### Screening crystals that contain barium for a chosen maximum zone-centre phonon frequency without LO shift

Which of 9 crystals that contain barium reaches a maximum zone-centre phonon frequency without LO shift of 775 cm⁻¹, within 20 cm⁻¹? Each candidate is calculated in turn with PBE in VASP 6.6.1.

The following table gives, for each candidate, the mean nearest-neighbour distance obtained in earlier calculations.

```
candidate  structure  mean nearest-neighbour distance (Å)
BaCaZr2O6       Pmm2                                 2.17
BaMgSe2         R-3m                                 2.97
BaSrZr2S6      P-6m2                                 2.73
BaGaGeH         P3m1                                 2.17
BaZn       CsCl type                                 3.55
BaLi2         P6/mmm                                 3.32
Ba2CaWO6        I4/m                                 2.15
BaZn2TeC        P3m1                                 2.43
BaIn4Si3      P4/mmm                                 2.87
```

The choice is guided by earlier results for crystals that contain barium, in which the maximum zone-centre phonon frequency without LO shift is mostly lower where the mean nearest-neighbour distance is larger.

1. The search starts with BaZn, which gives 97 cm⁻¹.
2. The result is too low, which points to a smaller mean nearest-neighbour distance. The next candidate is therefore BaZn2TeC, with a mean nearest-neighbour distance of 2.43 Å, and it gives 500 cm⁻¹.
3. Since the result is too low, Ba2CaWO6 is taken next, with its smaller mean nearest-neighbour distance of 2.15 Å. It gives 788 cm⁻¹.

This crystal is therefore the one sought, found after three runs.